Using PBEsol in VASP, we vary the biaxial strain in its plane for PtO2 (single layer) until its film height comes to 1.84 Å, within 0.01 Å. The set of possible settings is limited to -1.6, -0.8, 0, +0.8 and +1.6 %.

At 0 %, the first result is 1.87 Å. The value is above the target. Since one run gives no direction, we try +1.6 % next, which gives 1.81 Å. A straight line through the last two runs reaches the target at about +0.80 %. The nearest available setting is +0.8 %, which gives 1.84 Å. This meets the target of 1.84 Å within the tolerance, so no further runs are needed. In total the search took three runs.